Looking through films with (0001) faces for a given surface energy

Here we search among 10 films with (0001) faces for one with a surface energy of 0.7 J/m², within 0.1 J/m². Each candidate is calculated in turn with PBEsol in VASP 6.6.1. The table below gives the mean nearest-neighbour distance for each candidate, as obtained in earlier calculations.

| candidate | crystal structure | film | mean nearest-neighbour distance (Å) |
|---|---|---|---|
| Sm(0001) | hcp | 8.9 Å | 3.6245 |
| FeCo2(0001) | P-3m1 | 12.1 Å | 2.4529 |
| Gd2O3(0001) | R-3c | 5.0 Å | 2.1299 |
| MoSi2(0001) | P6_222 | 4.4 Å | 2.4985 |
| AgAu2(0001) | CdI2 type | 14.1 Å | 2.8624 |
| Cu(0001) | hcp | 8.3 Å | 2.5134 |
| Na3Sb(0001) | P6_3/mmc | 9.5 Å | 3.0825 |
| GeO2(0001) | P3_221 | 5.7 Å | 1.6998 |
| La2O3(0001) | P-3m1 | 12.1 Å | 2.4106 |
| Ti3Pb(0001) | P6_3/mmc | 7.1 Å | 2.8480 |

Earlier results for films with (0001) faces show that those with a larger mean nearest-neighbour distance mostly have a lower surface energy, and we use this to guide the choice. We start with GeO2(0001), which gives 1.7 J/m². To bring the result down, we choose La2O3(0001), whose mean nearest-neighbour distance is larger at 2.4106 Å. The calculation gives 0.8 J/m². This is the crystal we were looking for, and the search ends here.